At which biaxial strain in the (001) plane does the volume per atom of B3AsN2 (I-4m2) reach 7.93 Å³, within 0.02 Å³? We answer this with calculations using PET-MAD-S 1.6 in UPET. Settings in between cannot be run. The allowed settings are -1.6, -0.8, 0, +0.8 and +1.6 %.

The first run is at 0 %. It gives 8.04 Å³. Our value is too high. It is known that stretching a crystal usually gives it more volume. This points to −1.6 % as the next setting. With −1.6 %, the value is 7.87 Å³. A straight line through the last two runs reaches the target at about −1.04 %. The nearest available setting is −0.8 %. It gives 7.96 Å³. The settings −1.6 % and −0.8 % sit next to each other, and 7.93 Å³ lies between their results. The tolerance is not met by either. The nearest result is 7.96 Å³, from −0.8 %. A straight line through both results crosses 7.93 Å³ at about −1.07 %.